For AlGa3O6 (R3), which biaxial strain in the (0001) plane gives a density of 5.566 g/cm³ within 0.020 g/cm³? Calculations with PBE+D3 in CP2K answer this. Runs are possible at -2, -1, 0, +1 and +2 % only.

Start at 0 %. Result: 5.704 g/cm³. It is known that stretching a crystal usually lowers its density. The value is too high, so +2 % is the next setting. It gives 5.554 g/cm³. The target was 5.566 g/cm³. This result is within the tolerance, so the search stops.